**Finding the biaxial strain in the (111) plane at which Mg3P2 (Pn-3m) reaches a target volume per atom**

The aim was to find the biaxial strain in the (111) plane that brings the volume per atom of Mg3P2 (Pn-3m) to 21.952 Å³, within a tolerance of 0.050 Å³, on the basis of PBE calculations carried out in SIESTA. Runs can be carried out only at -1.5, -0.75, 0, +0.75 and +1.5 %, with no intermediate settings.

The search starts at 0 % with a result of 22.446 Å³.

With the current value too high, the choice of the next setting follows from the fact that stretching a crystal usually gives it more volume. Accordingly, -0.75 % is calculated next and yields 22.204 Å³.

From a straight line through the last two points, the target should lie at roughly -1.53 %. The run at -1.5 %, the nearest setting available, yields 21.965 Å³.

With this result inside the tolerance, the search stops, having taken three runs in total.